**Finding the share of Cl replaced by H that sets the transverse speed of sound of NaCl (rock salt)**

This search determines the share of Cl replaced by H that brings the transverse speed of sound of NaCl (rock salt) to 3.328 km/s (tolerance 0.060 km/s). Each run is a PBEsol calculation in VASP 6.6.1. Runs are available only at 0, 25, 50, 75 and 100 %.

A first calculation at 50 % yields 3.020 km/s. The result is below the target. To learn the direction, a run at 0 % follows, which gives 2.626 km/s.

A straight line through the last two runs reaches the target at about 89 %. The nearest available setting, 100 %, gives 3.752 km/s. Between 50 % and 100 % lies the target, so 75 % is run and gives 3.328 km/s. The value falls inside the tolerance, and the search ends here.

The runs described above are summarized below in chronological order.

```
share replaced (%)	transverse speed of sound (km/s)
50	3.020
0	2.626
100	3.752
75	3.328
```